At what strain along [11-20] under uniaxial stress does the uniaxial stress of InCuSn2O6 (R3) reach -3.3 GPa, within 0.3 GPa? Calculations with vdW-DF-cx in SIESTA are used to answer this. Calculations are available only at -2, -1, +1 and +2 %.

The search begins at -1 %, with a result of -1.7 GPa.

It is known that more stretching needs more tensile stress. With the value so far too high, the search moves to -2 %, which yields -3.3 GPa.

The target value -3.3 GPa is reached within the tolerance, which ends the search.